For 12 crystals of space group I4mm, the question is which one reaches a density of 10.4 g/cm³ within 0.2 g/cm³. One candidate after another is calculated with PBEsol, using Quantum ESPRESSO 7.5. The table below gives the mean atomic mass of each candidate, which is available in advance.

<table>
<tr><th>candidate</th><th>mean atomic mass (u)</th></tr>
<tr><td>ZrHfSiN3</td><td>57</td></tr>
<tr><td>Sr3NbGaO7</td><td>45</td></tr>
<tr><td>AlWMo</td><td>102</td></tr>
<tr><td>ZrHfN2O</td><td>63</td></tr>
<tr><td>YZnPt</td><td>116</td></tr>
<tr><td>Al3CoCu</td><td>41</td></tr>
<tr><td>Sr3ScNbO7</td><td>43</td></tr>
<tr><td>HfTiPb2O6</td><td>74</td></tr>
<tr><td>CoNiCu</td><td>60</td></tr>
<tr><td>TaSbSe5</td><td>100</td></tr>
<tr><td>Fe2Co2Ni</td><td>58</td></tr>
<tr><td>TiNbPb2O6</td><td>65</td></tr>
</table>

Guided by earlier results for crystals of space group I4mm, in which a higher mean atomic mass mostly came with a higher density, the search picks its candidates accordingly.

1. As a starting point, Fe2Co2Ni is calculated, giving a density of 8.8 g/cm³.
2. This is too low, so a crystal with a higher mean atomic mass comes next: TiNbPb2O6, whose mean atomic mass is 65 u. It gives 8.6 g/cm³.
3. With TiNbPb2O6, the value moves away from the target despite the rule of thumb, so the mean atomic mass cannot be all that counts. The search proceeds. Since the result falls short of the target, the next candidate is HfTiPb2O6, with a higher mean atomic mass of 74 u. Its result is 9.3 g/cm³.
4. Because the last result is too low, TaSbSe5 is chosen next for its higher mean atomic mass, 100 u. It yields 3.7 g/cm³.
5. For TaSbSe5, the result departs from the target instead of approaching it, so the mean atomic mass alone does not decide the outcome. The search goes on. A higher mean atomic mass is needed after this low result, and YZnPt, at 116 u, is calculated next, giving 10.4 g/cm³.

YZnPt meets the target with 10.4 g/cm³, after five runs.